This record asks which of 13 crystals that contain tin has a volume per atom of 26.281 Å³, to within 0.800 Å³. The volume per atom is calculated for one candidate at a time with PBEsol in VASP 6.6.1.

The candidates and their previously known mean atomic mass are listed here.

```
candidate    structure  mean atomic mass (u)
MgZnSnSe4          I-4                 74.90
Ti2SnPb3O9          Pm                 65.34
Zr2HfSn3O9        Cmmm                 57.40
MgSnP2           I-42d                 51.24
Si4Ge9Sn3         P3m1                 70.13
TiSn3Se2S6          C2                 62.86
GeSn3O8           Cmmm                 46.40
SnPb              Pmma                162.95
Ag2PdSn         P4/nmm                110.22
La8Sn5Pb           I-4                136.57
Au2HgSnSe3S         Cm                122.78
Mg2Sn3O5          Imm2                 48.47
Si4SnC              P1                 40.51
```

Earlier results for crystals that contain tin show that those with a higher mean atomic mass mostly have a larger volume per atom, and this guided the choice of candidates.

1. Starting with Si4SnC, the calculated volume per atom is 18.036 Å³.
2. The value is below the target, so MgZnSnSe4 is chosen for its higher mean atomic mass of 74.90 u. Its result is 26.448 Å³.

The search ends with this crystal, whose result is within the tolerance.